The search looks among 10 crystals that contain zinc for one with a shear modulus of 15.21 GPa ± 2.00 GPa. Candidates are calculated one by one with SevenNet-l3i5 in SevenNet 0.13.0. Earlier calculations give the formation energy of each candidate, listed below.

| candidate | formation energy (eV/atom) |
|---|---|
| TiZn2GeO6 (R3) | -1.9231 |
| ZnCuSn2O4 (P4mm) | -1.0829 |
| HfZnIn2O6 (P-6m2) | -1.9251 |
| MgZnCdO3 (P3m1) | -1.6402 |
| ZnGaInTe4 (I-4) | -0.3955 |
| MgZn5Cd2O8 (Pm) | -1.4519 |
| Sc2ZnPbO6 (P-6m2) | -2.1202 |
| ZnCd5Se3S3 (P3m1) | -0.6255 |
| Li2ZnSiS4 (Pmn2_1) | -1.0180 |
| Mg2Zn3CdO6 (R3) | -1.7562 |

The search draws on a trend seen earlier for crystals that contain zinc: a higher formation energy mostly comes with a lower shear modulus. The first candidate is MgZnCdO3, with a shear modulus of 57.21 GPa. Too high. Next is ZnGaInTe4, whose formation energy is higher at -0.3955 eV/atom. Result: 15.18 GPa. This crystal meets the target of 15.21 GPa, and the search stops here.